For SrSnO3 (P4/mbm), the question is which biaxial strain in the (001) plane gives a density of 6.403 g/cm³ within 0.009 g/cm³. Each run is a MACE-MPA-0+D3(BJ) calculation in MACE 0.3.16. Calculations are available only at -2.25, -1.5, -0.75 and 0 %.

A first calculation at -2.25 % yields 6.467 g/cm³. The last result is too high. As stretching a crystal usually lowers its density, the next candidate is -0.75 %, whose run gives 6.341 g/cm³. A linear estimate through the last two points gives about -1.49 %, so the next run is at -1.5 %. It yields 6.404 g/cm³. This satisfies the tolerance. No more settings are tried.

Below is a list of all runs, in the order in which they were made.

```
strain (%),density (g/cm³)
-2.25,6.467
-0.75,6.341
-1.5,6.404
```